This search looks for the biaxial strain in the (001) plane at which the refractive index of PbTiO3 (P4mm) equals 2.629 within 0.006. Each run is a PBEsol calculation in VASP. In this workflow I am limited to the settings -1, 0, +1 and +2 %.

My first run is at +1 % and gives 2.718. That is too high, and one run does not tell me which way to go, so I make a second run at 0 %. It gives 2.682. A straight line through the last two runs reaches the target at about −1.5 %. The nearest available setting is −1 %, which gives 2.632. That is within the tolerance, so the search stops here.